We want the shear strain between [010] and [001] at which Si3GeO8 (Cmmm) has a mean nearest-neighbour distance of 1.7709 Å. A deviation of up to 0.0006 Å is acceptable. The calculations use SevenNet-l3i5+D3(BJ) in SevenNet. Runs are available only at 0, +1.12, +2.25 and +3.38 %.

The first run, at 0 %, gives 1.7825 Å. The first run used an extreme setting. Its value is too high. Only settings on one side remain. The next run uses +1.12 %. It gives 1.7787 Å.

Draw a straight line through the last two results. It meets the target near +3.4 %. We run the nearest setting, +3.38 %, and get 1.7711 Å. The target was 1.7709 Å. This result lies within the tolerance, so we stop after three runs.